**Matching a set minimum direct gap across crystals of three elements**

Candidates are calculated one after another until one has a minimum direct gap of 5.9 eV, within 0.2 eV. The pool holds 9 crystals of three elements. The method is PBEsol in VASP 6.6.1.

The mean nearest-neighbour distance of every candidate is known from earlier calculations. It is listed below.

| candidate | structure | mean nearest-neighbour distance (Å) |
|---|---|---|
| Zn4SnS6 | Cc | 2.356 |
| CaBe2N2 | I4/mcm | 1.813 |
| CsAsF6 | R-3 | 1.932 |
| Li3PO4 | Pnma | 1.691 |
| Al6Sb5As | Pm | 2.600 |
| AlInS3 | C2/m | 2.397 |
| AlAuO3 | C2/c | 1.937 |
| Y4GaN5 | R-3m | 2.356 |
| Sb4SeS5 | P2_1/m | 2.550 |

This search draws on earlier results for crystals of three elements. In those, the minimum direct gap was mostly smaller when the mean nearest-neighbour distance was larger. The next candidate is chosen accordingly.

The search starts with Sb4SeS5. The result is 1.0 eV.

A result that is too low calls for a smaller mean nearest-neighbour distance. The candidate Li3PO4 has 1.691 Å. It yields 5.8 eV.

This result meets the target of 5.9 eV. The search ends with this crystal.